Target: an ionisation energy of 5.309 eV ± 0.010 eV for GaP (zinc blende), by adjusting the thickness of a film with (110) faces. Calculations: PBEsol, VASP. Runs are only possible at the settings 3.8, 5.8, 7.7 and 9.6 Å.

Starting at 5.8 Å, the result is 5.384 eV. Too high, but one run alone gives no direction. A second run at 9.6 Å gives 5.311 eV. This matches the target of 5.309 eV within tolerance. The search stops after two runs.